# Notes on biaxial strain in the (100) plane and the target volume per atom of BaSrTi2O6 (I4mm)

Target: a volume per atom of 12.53 Å³ for BaSrTi2O6 (I4mm), within 0.04 Å³. To get there, the biaxial strain in the (100) plane is changed and each run is calculated in UPET with PET-OMat-S. Calculations are limited to -2, -1, 0, +1 and +2 %.

The first setting tried is 0 %, which gives 12.94 Å³. So far the value is too high. Known from physics: stretching a crystal usually gives it more volume. Next run uses -1 % and gives 12.74 Å³.

Drawing a straight line through the two latest results points to roughly -2.1 %. At -2 %, the nearest setting, the value is 12.55 Å³. Target reached, and the search ends after three runs.